We calculate the transverse strain of ZrTiGe2 (R-3m) with PBE in GPAW at several values of the strain along [0001] under uniaxial stress until it equals −0.635 % within 0.070 %. Runs can be made at -1.6, -0.8, +0.8 and +1.6 % only.

The first run, at −1.6 %, gives 0.708 %. The current value is too high. As a crystal that is stretched in one direction usually shrinks across it, −0.8 % is the setting to try next. It gives 0.352 %. A straight line through the last two runs reaches the target near +1.42 %. The nearest available setting, +1.6 %, gives −0.677 %. +1.6 % meets the target with −0.677 %. Total: three runs.

Each run described so far appears below, first to last.

\begin{tabular}{lr}
\hline
strain (\%) & transverse strain (\%) \\
\hline
-1.6 & 0.708 \\
-0.8 & 0.352 \\
1.6 & -0.677 \\
\hline
\end{tabular}